# A search of crystals of space group P4/mmm for a given elastic constant C44

We look for an elastic constant C44 of 58 GPa, within 2 GPa, among 9 crystals of space group P4/mmm. Each candidate gets its own CHGNet 0.3.0 calculation in the chgnet package.

For each candidate, the volume per atom is known from earlier calculations. The table shows these values.

| candidate | volume per atom (Å³) |
|---|---|
| CrMoO6 | 13.323 |
| Ca2TiGeO6 | 11.339 |
| Sr2ZrMnO6 | 13.333 |
| Sr2TiMnO6 | 11.962 |
| PbSbNO2 | 13.809 |
| BaSnSO2 | 18.568 |
| Sr2HfMnO6 | 13.043 |
| La2AlFeO6 | 11.658 |
| BaCoCO2 | 13.136 |

For crystals of space group P4/mmm, volume per atom and elastic constant C44 mostly move in opposite directions in earlier results. A larger volume per atom thus points to a lower elastic constant C44. This rule is limited to crystals of space group P4/mmm.

First comes BaCoCO2. The calculated elastic constant C44 is 49 GPa.

Below target. We move to a smaller volume per atom and calculate Sr2TiMnO6, at 11.962 Å³. This gives 79 GPa.

Drawing a straight line through the last two points gives a volume per atom near 12.784 Å³. Sr2HfMnO6, at 13.043 Å³, is the nearest remaining choice. It yields 59 GPa.

Its result lies within the tolerance of the target value, 58 GPa. This crystal is the one sought.